This entry documents a search for the strain along [1-100] under uniaxial stress at which KHgSb (P6_3/mmc) attains a mean nearest-neighbour distance of 3.0705 Å (tolerance 0.0040 Å), using PBEsol in Quantum ESPRESSO. Calculations are available only at the following settings: -4.5, -3, -1.5 and 0 %.

Starting at 0 %, the value obtained is 3.1002 Å.

As stretching a crystal usually moves its atoms apart, and the value obtained so far was too high, the search continued with -1.5 %. The result was 3.0814 Å.

On a straight line through the last two results, the target lies at approximately -2.4 %. At -3 %, the closest available setting, the value is 3.0625 Å.

No setting meets the tolerance. The target of 3.0705 Å lies between the results for the neighbouring settings -3 % and -1.5 %, but neither is close enough. The closer of the two is -3 %, with 3.0625 Å. A straight line between the two results reaches the target at about -2.4 %.